**A target formation energy among crystals of space group P-3m1**

We search 12 crystals of space group P-3m1 for a formation energy of -1.25 eV/atom, within 0.10 eV/atom, calculating one candidate after another with r2SCAN as implemented in the unnamed code.

The mean atomic mass is already known for each candidate and is listed below.

| candidate | mean atomic mass (u) |
|---|---|
| GeSn | 96 |
| AuPtSn2 | 157 |
| SrCa2As2 | 64 |
| AlCu2Ru | 64 |
| Nb4W5 | 143 |
| Hf2NbO6 | 61 |
| Al4W5 | 114 |
| Mg2PbSe2S | 74 |
| Zr2HfSe6 | 93 |
| LaAlSi2 | 56 |
| PdPtSn2 | 135 |
| Ba3ZrSn2O9 | 59 |

Looking at earlier results for crystals of space group P-3m1, a higher mean atomic mass usually comes with a higher formation energy. The search makes use of this.

The first candidate is Ba3ZrSn2O9, with a formation energy of -2.86 eV/atom. The last result is too low, which points to a crystal with a higher mean atomic mass. For Al4W5, with 114 u, we get 0.16 eV/atom. From a linear estimate based on the last two results, the target lies at a mean atomic mass of about 88 u. Among those left, Zr2HfSe6 is nearest (93 u) and gives -1.18 eV/atom. This crystal fits the target of -1.25 eV/atom, which ends the search.